This part of the work searches over thickness of a film with (100) faces for Cs2Se3 (Cmc2_1) until its minimum direct gap matches 0.90 eV to within 0.01 eV, using PBE calculations in GPAW. For now, the set of settings we can run is limited to 4.1, 8.1, 12.2 and 16.2 Å.

At 8.1 Å, the starting point, the result is 1.11 eV. Too high so far. To see which way the value moves, we ran a second point at 16.2 Å and got 0.87 eV. The target lies between the results at 8.1 Å and 16.2 Å, so we went to 12.2 Å, in between. It gives 0.90 eV. This is close enough to the target of 0.90 eV, and we stop after three runs.